This section looks for a crystal among 11 crystals of space group P4/mmm whose density is 9.684 g/cm³, within 0.300 g/cm³. Candidates are calculated one after another with PET-MAD-S 1.6 in UPET. The following table lists the known mean atomic mass of each candidate.

```
candidate	mean atomic mass (u)
K5ICl4	46.4
Rb2NaBiF6	51.7
TaNb2Ru9	106.4
Al2NiCu	44.1
Li2InPb	84.0
BaNa4S2Cl2	40.5
GeSnSe2	87.3
InTlBi2	184.3
Cs2GeSnBr6	93.7
K2SnPbCl6	61.7
RbHf2GaO6	60.8
```

For crystals of space group P4/mmm, earlier results suggest that the density is mostly higher where the mean atomic mass is higher. Candidates are chosen with this in mind.

First in line is Cs2GeSnBr6, with a density of 4.220 g/cm³. That is too low, so a crystal with a higher mean atomic mass comes next: InTlBi2, with 184.3 u. It gives 9.885 g/cm³. That makes it the crystal sought, and the search stops after two runs.